The aim is to find which of 8 crystals that contain niobium has a formation energy of -1.89 eV/atom to within 0.05 eV/atom. Candidates are taken one at a time and calculated with LDA in SIESTA.

The table below gives the volume per atom for each candidate, taken from earlier calculations.

```
candidate          volume per atom (Å³)
NbReS4 (P-6m2)                    17.23
NbVSiC (R3m)                      12.48
NbPd2 (Immm)                      14.92
ZrTaNbN3 (C2/m)                   10.78
NbWTe4 (Pmn2_1)                   24.95
NbBiI (P3m1)                      26.76
Ta4NbWC2N4 (Imm2)                 11.14
Nb5CN4 (R-3m)                     10.53
```

For crystals that contain niobium, earlier calculations show that the formation energy is mostly higher where the volume per atom is larger. We made use of this trend when choosing candidates.

For NbVSiC, the first candidate, the calculated formation energy is -0.48 eV/atom. To bring the value down, we take ZrTaNbN3, which has a smaller volume per atom (10.78 Å³). This gives -1.86 eV/atom. This crystal therefore meets the requirement, which completes the search after two runs.